# How the lattice parameter b of ZrHf2Se6 (single layer) responds to share of Se replaced by S

At which share of Se replaced by S does ZrHf2Se6 (single layer) have a lattice parameter b of 18.91 Å, to within 0.03 Å? We address this with PBEsol calculations in VASP. Calculations could be carried out at 0, 33.3, 66.7, 83.3 and 100 % and at no other settings.

The first run, at 83.3 %, gives 18.82 Å. The value is too low. A single run cannot show the trend, so we also run at 66.7 %. That gives 18.90 Å. The result is within the tolerance. No further runs are needed.